We are given 11 crystals that contain gallium and need one with a band gap of 0.89 eV, to within 0.10 eV. Candidates are calculated one by one using PBE in Quantum ESPRESSO.

Before starting, we collect the volume per atom of each candidate from earlier calculations in a table.

```
candidate             volume per atom (Å³)
GaInCd2O5 (P6_3/mmc)                 14.03
Ga6BiPO14 (R3m)                      12.14
AlGa3InSb5 (R3m)                     31.22
Sc5GaN6 (P-62m)                      13.17
Sc3Zn2GaO8 (R-3m)                    11.83
LiGaO2 (Pna2_1)                      11.14
AlGaTlP3 (Imm2)                      23.13
Sc2AlGaN4 (Cm)                       10.40
Al3Ga3WO12 (R3)                       9.81
GaCuO2 (P4/mmm)                      10.43
GaIn7As4P4 (Pmm2)                    27.21
```

Earlier results for crystals that contain gallium show that those with a larger volume per atom mostly have a smaller band gap. This guides the choice of the next candidate.

1. A first calculation on Sc3Zn2GaO8 returns 2.89 eV.
2. To bring the result down, the search picks a crystal with a larger volume per atom: GaIn7As4P4 (27.21 Å³). It gives 0.00 eV.
3. From a linear estimate, the target corresponds to a volume per atom near 22.47 Å³. The closest remaining crystal is AlGaTlP3, at 23.13 Å³, and its result is 0.69 eV.
4. As the value falls short of the target, the next candidate should have a smaller volume per atom. This is GaInCd2O5, at 14.03 Å³, which gives 0.29 eV.
5. For GaInCd2O5, the outcome runs against the tendency, so volume per atom does not account for everything. The search goes on. To bring the value up, the next candidate has a smaller volume per atom: Ga6BiPO14 (12.14 Å³). It returns 0.90 eV.

This is the crystal we were looking for, so the search ends.